PdSeS (P2_1/c): dependence of the volume per atom on biaxial strain in the (001) plane

Calculations with rev-vdW-DF2 in VASP were used to find the biaxial strain in the (001) plane that brings the volume per atom of PdSeS (P2_1/c) to 20.472 Å³ within 0.020 Å³. Within this data set, the setting takes the values -0.5, 0, +0.5 and +1 % only.

At 0 %, the first calculation yields 20.166 Å³. The value obtained so far is too low, and stretching a crystal usually gives it more volume. The search therefore moved to +0.5 %, where the result is 20.324 Å³. A straight line through the last two runs reaches the target at about +0.97 %. The nearest available setting is +1 %, which gives 20.482 Å³. This meets the target within the tolerance, so the search terminates.